## Tuning the formation energy of PtSi (Pnma) by share of Pt replaced by Pd

Target: a formation energy of −0.7165 eV/atom (within 0.0050 eV/atom) for PtSi (Pnma). The share of Pt replaced by Pd is varied and each setting is calculated with PBEsol in the unnamed plane-wave code. The answer is limited to the computed settings, which are 0, 25, 50, 75 and 100 %.

The search begins at 0 % with a result of −0.7350 eV/atom. A value below the target at the end of the range leaves only one direction open. The run with 50 % comes next and gives −0.6904 eV/atom. Drawing a straight line through the last two runs puts the target near 21 %. The closest available setting is 25 %, which gives −0.7144 eV/atom. This value is close enough to −0.7165 eV/atom, so no further runs are needed. Total: three runs.